You wanted to know what thickness of a film with (100) faces brings the density of states near the Fermi level of AlFe2B2 (Cmmm) to 0.93 states/eV per atom, give or take 0.01 states/eV per atom. I ran PBEsol calculations in GPAW 26.7.0 to find out. The calculations can only be run at 4.3, 5.8, 7.2 and 8.7 Å.

A first calculation at 7.2 Å came out at 0.71 states/eV per atom.

Since the result is below the target and one run says nothing about the direction, I ran a second calculation at 4.3 Å, which came to 0.93 states/eV per atom. That falls within the tolerance, so no further runs were needed.